Search among crystals that contain arsenic for a specified bulk modulus

For 11 crystals that contain arsenic, the task is to find one whose bulk modulus equals 141.3 GPa within 4.0 GPa, by calculating the bulk modulus of single candidates in MACE 0.3.16 with MACE-MPA-0+D3(BJ). The following values of mean nearest-neighbour distance were taken from earlier calculations on the candidates.

```
candidate   structure  mean nearest-neighbour distance (Å)
Al2In2As3P       Pmm2                                 2.46
Y2AsPO8         I-4m2                                 1.75
Al2GaAs3         Imm2                                 2.45
Sb4AsTe4Br         Cm                                 2.92
Ca3Ag3As2P      P-62m                                 2.79
Sb3AsTe5S         R3m                                 2.92
In5Sb2As3         R3m                                 2.69
Al6SbAs3P2         Cm                                 2.41
GaInAsN            Cm                                 2.14
NbAs           I4_1md                                 2.59
GaIn7As2P6         Pm                                 2.52
```

The choice of candidates is guided by earlier results for crystals that contain arsenic, in which a larger mean nearest-neighbour distance mostly goes with a lower bulk modulus.

The search begins with Sb3AsTe5S, giving 41.5 GPa. As the last result is too low, Al6SbAs3P2, with a smaller mean nearest-neighbour distance (2.41 Å), was calculated next and gave 88.0 GPa. A linear estimate from the last two points places the target near a mean nearest-neighbour distance of 1.83 Å. The closest remaining candidate is Y2AsPO8, at 1.75 Å, which yielded 138.8 GPa. With this result inside the tolerance, the search among the crystals was concluded after three runs.